**Screening selenium-doped crystals by maximum gap near the Fermi level**

This search looks for a maximum gap near the Fermi level of 1.334 eV, within 0.040 eV, among 9 selenium-doped crystals. Each candidate is calculated in turn with r2SCAN in the unnamed code. The table gives the change in volume per atom of the candidates, taken from earlier calculations.

```
candidate,crystal structure,defect,change in volume (%)
Ba2YInTe5,Cmc2_1,"Se-doped, cell of 36 atoms",-1.0
Al2AsP,P3m1,"Se-doped, cell of 48 atoms",0.2
LaCuO2,R-3m,"Se-doped, cell of 32 atoms",3.9
In2S3,R-3c,"Se-doped, cell of 40 atoms",0.6
Bi2TeO2,I4/mmm,"Se-doped, cell of 25 atoms",-1.5
Cu2ZnSnS4,I-4,"Se-doped, cell of 40 atoms",0.0
CdAg2SiS4,Pmn2_1,"Se-doped, cell of 32 atoms",0.9
Ga3AsP2,Cm,"Se-doped, cell of 36 atoms",0.5
Mg3BN3,P6_3/mmc,"Se-doped, cell of 56 atoms",3.9
```

Previous results on selenium-doped crystals indicate that the maximum gap near the Fermi level is mostly larger where the change in volume per atom is larger. The search relies on this trend.

Our first candidate, Se-doped Ga3AsP2, yields 1.640 eV. The result is too high. We therefore pick a crystal with a smaller change in volume per atom: Se-doped Ba2YInTe5, at -1.0 %. It gives 1.164 eV. A linear estimate from the last two results suggests a change in volume per atom near -0.5 %. The closest remaining candidate is Se-doped Cu2ZnSnS4, with 0.0 %. Its result is 0.710 eV. The result for Se-doped Cu2ZnSnS4 moved away from the target, against the rule of thumb. The change in volume per atom is therefore not the only factor. The search continues. Since the value is below the target, we try Se-doped Al2AsP, with a larger change in volume per atom of 0.2 %. This gives 1.345 eV. This crystal is therefore the one sought, and the search ends.